The search covers 10 crystals of two elements and seeks a Debye temperature of 217 K, within 30 K, using MACE-MPA-0 in MACE for one candidate after another. Earlier calculations give the volume per atom of each candidate, as the following table lists.

| candidate | volume per atom (Å³) |
|---|---|
| Co3Ru (Cu3Au type) | 11.73 |
| ZrW (Cmmm) | 18.76 |
| Li2O (antifluorite) | 8.45 |
| NiSb (NiAs type) | 17.75 |
| SiC7 (P-43m) | 6.83 |
| PaN (wurtzite) | 18.87 |
| AlAg3 (Cu3Au type) | 17.19 |
| VIr (P4/mmm) | 13.82 |
| TbH2 (fluorite) | 11.91 |
| Mn2Al (I4/mmm) | 11.67 |

For crystals of two elements, earlier results link a larger volume per atom to a lower Debye temperature in most cases. The choice of the next candidate follows this trend.

A calculation for NiSb, the first candidate, gives a Debye temperature of 331 K. The value is too high, so PaN, with a larger volume per atom of 18.87 Å³, comes next and gives 218 K. This crystal meets the target of 217 K, so no further candidate follows.